### Cs2PbO3 (Cmc2_1): finding the strain along [001] under uniaxial stress that gives the wanted minimum direct gap

At what strain along [001] under uniaxial stress does the minimum direct gap of Cs2PbO3 (Cmc2_1) reach 1.348 eV, within 0.008 eV? We answer this with AM05 calculations in SIESTA 5.4.2. We did not relax the structures with the same method. That step was done with PBE. Only a fixed set of settings can be run: -1, 0, +1 and +2 %.

First run: at 0 %, we get 1.403 eV. That is too high. One run does not tell us which way to go, so we try a second setting, +1 %. It gives 1.353 eV. The search ends here, after two runs, since this result meets the target within the tolerance.